For ScAlGa2N4 (P-42m), the density depends on the pressure. Using SevenNet-0 in SevenNet, we search for the pressure that gives 4.57 g/cm³, within 0.02 g/cm³. Consider only 0, 4, 8, 12 and 16 GPa, since runs at any other setting are not possible here.

Start with 8 GPa. The result is 4.77 g/cm³.

With the value too high, the next setting is chosen on the side indicated by the fact that pressure raises the density. This is 0 GPa, and the result is 4.57 g/cm³. The result is within the tolerance of the target value, so no further run is needed. The search took two runs.